Which of 8 crystals of three elements has a band gap of 1.29 eV, within 0.08 eV? The band gap is calculated for one candidate at a time with HSE06@PBE in GPAW. The crystal structures had been relaxed with r2SCAN+D3(BJ) before these calculations.

The mean atomic mass of each candidate is already known and listed below.

| candidate | structure | mean atomic mass (u) |
|---|---|---|
| In2TeSe | P6_3mc | 109.05 |
| Mg2H2O3 | P-3m1 | 14.09 |
| AlB3As4 | Imm2 | 44.89 |
| Ga4Se3S | Cm | 68.48 |
| AlB2N3 | R32 | 15.10 |
| MgSn5O6 | Cm | 59.49 |
| Bi2Se2O | P4/nmm | 118.38 |
| GaIn3Te4 | Pm | 115.57 |

Among crystals of three elements, those with a higher mean atomic mass mostly have a smaller band gap. The search uses this as a guide. The first candidate is GaIn3Te4. Its band gap comes out at 0.78 eV. The result is below the target. The next candidate should have a lower mean atomic mass. In2TeSe, at 109.05 u, gives 0.68 eV. The result for In2TeSe moved away from the target, against the rule of thumb. The mean atomic mass is not all that counts. To raise the value, a candidate with a lower mean atomic mass was selected. MgSn5O6, with 59.49 u, gave 1.25 eV. This crystal is the one sought. The search ends.